The task is to find the biaxial strain in the (001) plane that brings the density of Hf3Ta2NbC6 (C2/m) to 12.859 g/cm³ within 0.030 g/cm³. I use PET-MAD-S 1.6 in UPET 0.3.1 for each run. The settings available to me are -2, -1, 0, +1 and +2 %, and nothing in between.

My first calculation is at +2 %, and the result is 12.240 g/cm³. With the value too low, I use the fact that stretching a crystal usually lowers its density and pick +1 % next. This gives 12.388 g/cm³.

A straight line through the last two runs reaches the target at about -2.2 %. The nearest available setting is -2 %, which gives 12.855 g/cm³. The result lies within the tolerance, and I end the search.

All runs from the steps above are listed below in the order I made them.

| strain (%) | density (g/cm³) |
|---|---|
| 2 | 12.240 |
| 1 | 12.388 |
| -2 | 12.855 |